# Finding a wanted minimum direct gap among crystals that contain silver

This search asks which of 12 crystals that contain silver has a minimum direct gap of 2.5 eV to within 0.1 eV. Candidates are calculated one by one with LDA, using SIESTA 5.4.2. The formation energy of each candidate is known from previous calculations and is given in the table.

```
candidate         structure  formation energy (eV/atom)
YAgO2              P6_3/mmc                       -2.59
InAgSeS                  Cc                       -0.42
NaNb2AgO6                R3                       -2.63
MgAgF3     cubic perovskite                       -2.85
MgAgHBr2               Pmmm                       -0.75
ZnAgF3                 Pnma                       -1.97
Li2AgPSe4             I-42m                       -0.52
AgBiNCl                 R3m                       -0.05
CuAgI2                 P3m1                       -0.35
AgBiO2                 C2/m                       -0.89
ScAgO2                 R-3m                       -2.64
ScAgSeS                  Cc                       -1.08
```

Earlier results for crystals that contain silver show that those with a higher formation energy mostly have a smaller minimum direct gap. This guides the choice of candidates. Our first choice is ScAgSeS, with a result of 1.9 eV. We need a higher value, so we choose ZnAgF3 with its lower formation energy of -1.97 eV/atom. It gives 1.3 eV. With ZnAgF3, we moved away from the target, which the rule of thumb did not predict. The formation energy alone does not decide the outcome. The search continues. Since the value is too low, we move to MgAgF3, which has a lower formation energy (-2.85 eV/atom). The result is 2.5 eV. This is the crystal we were after, which ends the search after three runs.